The goal is to find the biaxial strain in the (001) plane that gives Li4TeSeO8 (Amm2) a band gap of 2.343 eV, within 0.008 eV. Calculations with PBEsol in VASP are used for this. The set of possible settings is -3, -1.5, 0, +1.5 and +3 %, and no others can be run.

The first run, at +3 %, gives 2.500 eV. A value above the target at the end of the range leaves only one direction open. The run with 0 % comes next and gives 2.460 eV. The last step was in the right direction. More of the same change is needed. The run at -1.5 % gives 2.412 eV. I drew a straight line through the last two results. It meets the target at about -3.7 %. The nearest setting is -3 %, which gives 2.348 eV. This is within the tolerance. The search is complete.